Target: a minimum direct gap of 4.14 eV, within 0.20 eV, among 10 crystals of three elements. Method: r2SCAN+D3(BJ) in VASP, one candidate per run. Before these calculations, the crystal structures had been relaxed with PBE. The following table lists the candidates with their mean atomic mass, which is known beforehand.

```
candidate	structure	mean atomic mass (u)
MgSiO3	Pnma	20.08
Si2GeN4	P2_1/m	26.40
GaCuO2	P6_3/mmc	41.32
NaAuF4	I4/mcm	49.33
AlGa4Sb5	R3m	91.47
MgSiO3	C2/m	20.08
Zn6HgTe7	R3m	106.15
AlBiSe3	R3c	94.58
Si3GeO8	P2/m	23.74
Sr2I2O	Cmmm	89.01
```

Earlier results for crystals of three elements show that those with a higher mean atomic mass mostly have a smaller minimum direct gap. This guides the choice of the next candidate.

Starting with AlBiSe3, the calculated minimum direct gap is 1.39 eV. The result lies below the target, which points to a lower mean atomic mass. The next candidate is NaAuF4, with 49.33 u, and it gives 2.43 eV. The value is too low. We move to a lower mean atomic mass and take MgSiO3 (Pnma) (20.08 u), which gives 6.39 eV. Joining the last two results by a straight line gives a mean atomic mass of roughly 36.70 u for the target. The nearest candidate left is GaCuO2 (41.32 u), and it gives 1.88 eV. A straight line through the last two results puts the target at a mean atomic mass of about 30.68 u. Of the remaining candidates, Si2GeN4 comes nearest (26.40 u), and it gives 4.20 eV. That is within the tolerance, so this is the crystal the search was meant to find.